Which of 8 crystals of four elements has an effective hole mass of 1.58 mₑ, within 0.06 mₑ? To find out, the effective hole mass is calculated with PBE+U in Quantum ESPRESSO for one candidate at a time. Before these calculations, all structures were relaxed with PBEsol. Each candidate has a band gap known from earlier calculations. These values appear in the following table.

| candidate | structure | band gap (eV) |
|---|---|---|
| NaSbSeO | R3m | 1.32 |
| TiSi2SnO8 | Immm | 2.46 |
| HfSi2SnO8 | Immm | 2.62 |
| ScZnAlO4 | R3m | 3.59 |
| HfTiPb2O6 | P4/mmm | 2.36 |
| CuSbSeO | R3m | 0.49 |
| AlFeBi2O6 | R3 | 2.10 |
| Si2SnCO8 | Immm | 2.72 |

Earlier results for crystals of four elements show that those with a larger band gap mostly have a larger effective hole mass. This trend guides the choice of candidates.

1. For ScZnAlO4, the first candidate, the calculation gives 2.39 mₑ.
2. Since the value exceeds the target, the search moves to TiSi2SnO8, whose band gap of 2.46 eV is smaller. Its result is 1.61 mₑ.

The crystal sought is therefore this one, found within the tolerance of the target after two runs.